From 9 crystals of two elements, a crystal is to be identified whose elastic constant C11 is 166.38 GPa, within 10.00 GPa. The elastic constant C11 is obtained one candidate at a time from r2SCAN calculations in the unnamed code. Earlier calculations provide the mean nearest-neighbour distance for every candidate, as shown below.

| candidate | structure | mean nearest-neighbour distance (Å) |
|---|---|---|
| TiNb3 | P4/mmm | 2.8373 |
| NaCu2 | cubic Laves | 2.6701 |
| SnSe | P4_2/mmc | 2.8077 |
| CoGe2 | I4/mcm | 2.4885 |
| MgTe | R3m | 2.7992 |
| TaB | rock salt | 2.2917 |
| NiSe | P4_2/mmc | 2.3137 |
| LiNi8 | I4/mmm | 2.4346 |
| GaAs | wurtzite | 2.4513 |

Among crystals of two elements, the elastic constant C11 has in earlier results mostly fallen as the mean nearest-neighbour distance rises, and the search is guided accordingly. The search begins with MgTe. Its elastic constant C11 is calculated to be 56.90 GPa. As the value falls short of the target, the next candidate should have a smaller mean nearest-neighbour distance. This is NaCu2, at 2.6701 Å, which gives 112.33 GPa. A straight line through the last two results puts the target at a mean nearest-neighbour distance of about 2.5442 Å. Of the crystals left, CoGe2 comes nearest, with 2.4885 Å. It gives 312.12 GPa. Since the required mean nearest-neighbour distance should lie between 2.4885 Å and 2.6701 Å, as the results and the guiding rule indicate, and since no untried candidate has a mean nearest-neighbour distance in that interval, the search closes without a result. The closest value found was NaCu2's, 112.33 GPa.